### Finding the pressure that gives Th2BiN2 (I4/mmm) a target minimum optical phonon frequency

This section determines the pressure for which Th2BiN2 (I4/mmm) attains a minimum optical phonon frequency of 67.48 cm⁻¹, to within 0.60 cm⁻¹, using PBEsol calculations in the unnamed code. Runs can be carried out only at 0, 1, 2 and 4 GPa, so the answer has to be found among these settings.

Starting at 0 GPa, the calculation returns 56.29 cm⁻¹.

With the first run at an extreme setting and its value too low, all remaining choices lay on one side. Of these, 1 GPa was taken next. Its result was 59.31 cm⁻¹.

The last two runs define a straight line that crosses the target at about 3.7 GPa. Of the available settings, 4 GPa is closest, and it yields 67.68 cm⁻¹.

This is within the tolerance, and the search ends here after three runs.